**Identifying a crystal with a specified elastic constant C33 among crystals of space group P3m1**

Among 10 crystals of space group P3m1, one with an elastic constant C33 of 73.34 GPa within 8.00 GPa is sought. Each candidate is calculated separately using PET-OMat-S in UPET. Earlier calculations provide the mean nearest-neighbour distance for all candidates, as listed below.

| candidate | mean nearest-neighbour distance (Å) |
|---|---|
| AlBiAsP | 2.542 |
| HfPbSbN | 2.487 |
| Zn3HgSeS3 | 2.405 |
| Mg2Cd4Te3S3 | 2.635 |
| AlNiCu | 2.480 |
| HfCrC | 2.098 |
| Ga2InBSb4 | 2.570 |
| Al3Ga3SbAs5 | 2.507 |
| ZrSiGe2 | 2.485 |
| GePb2C | 2.416 |

Among crystals of space group P3m1, a larger mean nearest-neighbour distance has mostly gone together with a lower elastic constant C33 in earlier results, and the choice was made accordingly.

The first calculation is for ZrSiGe2 and gives 181.83 GPa. Since the value is too high, the next candidate should have a larger mean nearest-neighbour distance. Mg2Cd4Te3S3 (2.635 Å) is chosen and gives 71.10 GPa. This crystal is therefore the one that was looked for.